# Target density for HfWN2 (P-6), varying the biaxial strain in the (0001) plane

This search looks for the biaxial strain in the (0001) plane that brings the density of HfWN2 (P-6) to 13.56 g/cm³, within 0.02 g/cm³, using PET-MAD-S 1.6 in UPET 0.3.1. Calculations are available at 0, +0.75, +1.5 and +2.25 % and at no other settings.

First run at 0 % gives 14.03 g/cm³. Stretching a crystal usually lowers its density. With the current value too high, that points to +0.75 %, which gives 13.88 g/cm³. The last two runs give a linear estimate of about +2.35 %. Nearest available: +2.25 %, with 13.57 g/cm³. The search ends with this run, as the result lies within the tolerance.

Runs described so far, listed in the order made:

```
strain (%)  density (g/cm³)
0                     14.03
0.75                  13.88
2.25                  13.57
```